The aim is to find the pressure at which Zr2HfTiO8 (P2) attains a lattice parameter a of 5.510 Å, to within 0.002 Å. Calculations with PET-OMAD-S in UPET 0.3.1 provide the answer. Only the settings 0, 1.5, 3 and 6 GPa enter the calculations, so the answer must come from among them.

At 0 GPa, the first calculation yields 5.547 Å.

The current result is too high, and pressure usually shortens the lattice parameters. The next run therefore uses 3 GPa and yields 5.527 Å.

A straight line through the last two runs reaches the target at about 5.6 GPa. The nearest available setting is 6 GPa, and it gives 5.510 Å.

With this result inside the tolerance, the search concludes.